**Finding the strain along [1-100] under uniaxial stress at which Sn4Se3S5 (R3m) reaches a target band gap**

For Sn4Se3S5 (R3m), we look for the strain along [1-100] under uniaxial stress that gives a band gap of 1.234 eV within 0.010 eV. Each run is a calculation with GLLB-SC in GPAW 26.7.0. Structural relaxation was carried out beforehand, with r2SCAN. The setup permits calculations at -2.25, -1.5, -0.75 and 0 %, and no other values can be chosen.

We begin at 0 % and obtain 1.483 eV. An initial value above the target, obtained at the limit of the range, left settings on only one side to try. Next was -1.5 %: 1.323 eV. From the last two runs, a linear estimate gives about -2.33 %. The next run is made at -2.25 %, the setting closest to it, with the result 1.236 eV. With this value the target of 1.234 eV is met within the tolerance, and the search is finished.